# Finding a target maximum zone-centre phonon frequency without LO shift among crystals that contain strontium

Calculations with PBEsol in VASP are used to identify which of 15 crystals that contain strontium reaches a maximum zone-centre phonon frequency without LO shift of 816.4 cm⁻¹, within 20.0 cm⁻¹, by taking the candidates one at a time.

Each candidate's bulk modulus is available from earlier calculations, and the table that follows sets these values side by side.

```
candidate             bulk modulus (GPa)
Sr2Cu2SeSF2 (P4mm)                    72
SrAu2Si2 (I4/mmm)                     99
NaSrP (P-62m)                         41
SrAgP (P6_3/mmc)                      63
SrBrF (P4/nmm)                        46
SrIrAs (P6_3/mmc)                     90
Sr2CaO3 (P-3m1)                      100
SrZrN2 (R-3m)                        163
NaSrP (half-Heusler)                  35
Sr2BrN (R-3m)                         50
SrZnPF (P4/nmm)                       66
SrAsH (R3m)                           37
SrHfN2 (R-3m)                        170
BaSr2Hf3O9 (P4/mmm)                  175
Sr6ZrO8 (Fm-3m)                       93
```

Since earlier results for crystals that contain strontium show that a higher bulk modulus mostly goes with a higher maximum zone-centre phonon frequency without LO shift, the bulk modulus of each candidate serves as a guide in choosing which one to try.

Taking NaSrP (half-Heusler) first, we obtain 209.6 cm⁻¹.

Since the value lies below the target, we turn to a crystal with a higher bulk modulus, namely Sr2CaO3 with 100 GPa, and obtain 467.0 cm⁻¹.

Being below the target, the result points toward a higher bulk modulus, so we calculate SrZrN2 (163 GPa) and find 586.4 cm⁻¹.

Because the last value is too low, the next candidate should have a higher bulk modulus. BaSr2Hf3O9, at 175 GPa, is chosen and yields 803.0 cm⁻¹.

Because this result meets the target of 816.4 cm⁻¹ within the tolerance, this crystal is the one the search was after.